Among 10 crystals that contain titanium, the task is to find a crystal whose longitudinal speed of sound is 8.10 km/s to within 0.07 km/s. The longitudinal speed of sound is calculated with MACE-MPA-0, in MACE, candidate by candidate. Each candidate's mean atomic mass is known in advance:

```
candidate           structure  mean atomic mass (u)
TiAl4W                   Amm2                 56.61
Ti2MoN3                  Immm                 38.95
HfTi3N4                 Pm-3m                 47.26
TiTaSi2                Pmc2_1                 71.25
ZrHf2TiN4                C2/m                 69.01
Zr3TiPd4Sn4             P-43m                101.84
Hf2TiNbSi8               Pmm2                 60.20
TiGeO3       cubic perovskite                 33.70
TiAl2RuW                 I4mm                 77.35
MgTiO3                   C2/c                 24.03
```

The choice is guided by earlier results for crystals that contain titanium: where the mean atomic mass is higher, the longitudinal speed of sound is mostly lower.

Starting with HfTi3N4, the calculated longitudinal speed of sound is 7.72 km/s.

The result falls short, so a lower mean atomic mass is tried: Ti2MoN3, at 38.95 u, gives 8.13 km/s.

Close enough to 8.10 km/s, so this crystal is the one looked for.